Goal of this workflow: a lattice parameter a of 3.417 Å (within 0.006 Å) for InN (wurtzite), reached by adjusting the pressure. Each run is a PBEsol+D3(BJ) calculation in SIESTA. Calculations are possible at 0, 5, 10, 15 and 20 GPa, and at no other settings.

At 0 GPa, the first calculation comes out at 3.544 Å. The current result is too high. It is known that pressure usually shortens the lattice parameters, so the search continues with 5 GPa. This gives 3.505 Å.

A straight line through the last two runs reaches the target at about 16.3 GPa. The nearest available setting is 15 GPa, which gives 3.443 Å. From the last two runs, a linear estimate lands at about 19.2 GPa. The closest setting we have is 20 GPa. There the value is 3.418 Å. Since the value is within the tolerance, the workflow stops at this point.

Every run so far appears in the table below, in the order in which it was made.

| pressure (GPa) | a (Å) |
|---|---|
| 0 | 3.544 |
| 5 | 3.505 |
| 15 | 3.443 |
| 20 | 3.418 |